# Selection of a crystal with a target band gap from crystals of space group R3m that contain phosphorus

Among 11 crystals of space group R3m that contain phosphorus, the one with a band gap of 0.400 eV, within 0.060 eV, was sought. The band gap was calculated for one candidate at a time with PBE+D3(BJ) in CP2K. The following table gives the volume per atom of the candidates, taken from earlier calculations.

```
candidate   volume per atom (Å³)
Ga2PN                     15.810
AlGa3P4                   20.340
Ga5Sb3AsP                 26.109
In5Sb3AsP                 32.045
AlGaIn2P4                 23.010
In4AsP3                   26.544
GaAlP2                    20.305
Al5Sb3AsP                 26.002
Ga2In5As6P                26.800
CdSnSbP                   30.039
AlInP2                    22.875
```

Among crystals of space group R3m that contain phosphorus, a larger volume per atom has been found in earlier results to go mostly with a smaller band gap, and the choice of candidates was guided accordingly.

The calculation for GaAlP2, taken first, gave 1.613 eV. The target having been exceeded, Ga2In5As6P was chosen for its larger volume per atom of 26.800 Å³. Its calculation gave 0.000 eV. According to a linear estimate, a volume per atom of about 25.189 Å³ is required. The nearest candidate left is Al5Sb3AsP, at 26.002 Å³, which gave 0.362 eV. This crystal was therefore identified as the one sought, after three runs.